### Screening of crystals that contain tantalum for density

The aim is to find, among 12 crystals that contain tantalum, one with a density of 8.5 g/cm³ to within 0.2 g/cm³. Candidates are calculated one after another using PBE+D3(BJ) in GPAW. The mean atomic mass is already known for every candidate and is listed below.

```
candidate          mean atomic mass (u)
TaSbCl (P3m1)                     112.7
TaWSe4 (P-6m2)                    113.4
TaO2 (P6_3/mmc)                    71.0
Ta2Re2SeS7 (P3m1)                  86.5
TaSe2 (C2/m)                      113.0
TaPtAs2I2 (Pm)                    129.9
TaSnSe2S2 (P2/m)                   87.0
TaVH2S6 (R3)                       42.6
Ta2Mo2O11 (R-3m)                   48.7
TaPt3Se2S6 (P2/m)                  93.0
TaPBr (P-3m1)                      97.3
TaMo3Se2S6 (P3m1)                  68.3
```

Earlier results for crystals that contain tantalum show that those with a higher mean atomic mass mostly have a higher density, and this guides the choice. The first candidate is Ta2Re2SeS7, with a calculated density of 7.9 g/cm³. Since the result falls short of the target, the next candidate is TaPBr, with a higher mean atomic mass of 97.3 u. Its result is 8.5 g/cm³. The target is met by TaPBr, which gives 8.5 g/cm³. In total, two runs were needed.